To find the thickness of a film with (10-10) faces that brings the electron affinity of InAs (wurtzite) to 4.44 eV within 0.04 eV, runs with RPBE in PySCF 2.15.1 are made at several settings. Prior to the calculations, PBE was used to relax the crystal structures. Runs could be performed at 3.8, 7.5, 11.3 and 15.1 Å and at no other settings.

A first calculation at 11.3 Å gives 4.26 eV. With the result too low and no direction yet known, a second run is made at 7.5 Å, giving 4.04 eV. The last step went the wrong way, so the next run is at 15.1 Å, on the other side. It gives 4.41 eV. The result falls within the tolerance, which concluded the search.